The question for AlGa5As6 (R3) is at which biaxial strain in the (0001) plane its volume per atom reaches 24.077 Å³, within 0.070 Å³. We answer it with GFN1-xTB calculations in tblite. We can run the calculations at 0, +1.2, +2.4 and +3.6 % and at no other settings.

The first run, at 0 %, gives 23.618 Å³. So far the result is too low. We know that stretching a crystal usually gives it more volume, so that points to +2.4 % as the next setting. It gives 24.502 Å³.

A straight line through the last two runs reaches the target at about +1.2 %. The nearest available setting is +1.2 %, which gives 24.064 Å³. Close enough to the target of 24.077 Å³, so we are done after three runs.